Which of 13 crystals that contain sodium has a shear modulus of 27.5 GPa, within 3.0 GPa? I calculated the shear modulus for one candidate at a time, using SevenNet-l3i5+D3(BJ) in SevenNet 0.13.0. Below is the formation energy of each candidate, taken from earlier calculations.

```
candidate	formation energy (eV/atom)
Na3ZrF8 (Cmcm)	-2.990
Na3LiS4 (P-3m1)	-0.963
Na2NbSbO6 (R-3)	-2.074
Na2InH4IO4 (P4/nmm)	-1.341
Na2GeO2 (P2_12_12_1)	-1.572
Na2SnO2 (P2_12_12_1)	-1.512
Na2PbO2 (P2_12_12_1)	-1.342
KNa3Se2 (P-4m2)	-1.085
NaLaSn2O6 (P4/mmm)	-2.185
NaLi5CdBr8 (Immm)	-1.614
BaNaHfNbO6 (F-43m)	-2.950
Na2InH4BrO4 (P4/nmm)	-1.380
Na2InH4O4F (P4/nmm)	-1.496
```

The choice of candidates rests on earlier results for crystals that contain sodium: those with a higher formation energy mostly have a lower shear modulus. The first candidate is BaNaHfNbO6, with a shear modulus of 96.3 GPa. Too high. I moved to a higher formation energy with Na2PbO2 (-1.342 eV/atom), which gives 17.6 GPa. A straight line through the last two results puts the target at a formation energy of about -1.544 eV/atom. Of those left, Na2GeO2 comes nearest (-1.572 eV/atom), and it gives 28.5 GPa. That meets the target of 27.5 GPa, and the search stops after three runs.